The task is to find, among 8 crystals of space group P2_1/m, one with a density of states near the Fermi level of 0.254 states/eV per atom within 0.006 states/eV per atom. Candidates are calculated one by one with optB88-vdW in VASP 6.6.1. The crystal structures were relaxed with PBE beforehand. The mean atomic mass of the candidates, known in advance, is listed below.

| candidate | mean atomic mass (u) |
|---|---|
| Pd2SiGe | 78 |
| Ni2SiGe | 55 |
| Pt2SiGe | 123 |
| NiPdSiGe | 66 |
| Co2SiGe | 55 |
| ZrHfSi2 | 81 |
| PdPtSi2 | 89 |
| CoNiSiGe | 55 |

For crystals of space group P2_1/m, earlier results link a higher mean atomic mass to a lower density of states near the Fermi level in most cases. The choice of the next candidate follows this trend.

The search starts with Pd2SiGe, which gives 0.308 states/eV per atom. To lower the result, a crystal with a higher mean atomic mass is taken: PdPtSi2 (89 u). Its result is 0.252 states/eV per atom. The result lies within the tolerance, so this crystal is the one sought. The search took two runs.